The question is at which biaxial strain in the (0001) plane the band gap of ZrHf2S6 (R-3) comes to 0.884 eV, within 0.006 eV. It is settled by PBE+D3(BJ) calculations run in GPAW 26.7.0. We can run at 0, +0.75, +1.5 and +2.25 %, nothing in between.

The first run, at +0.75 %, gives 0.809 eV. Too low. With one point the direction is unknown, so the next run is at 0 %, giving 0.768 eV. By a straight line through the last two points, the target lies at about +2.12 %. The run at +2.25 %, the closest setting available, gives 0.885 eV. +2.25 % meets the target with 0.885 eV, after three runs.

Runs described so far, listed in the order made:

| strain (%) | band gap (eV) |
|---|---|
| 0.75 | 0.809 |
| 0 | 0.768 |
| 2.25 | 0.885 |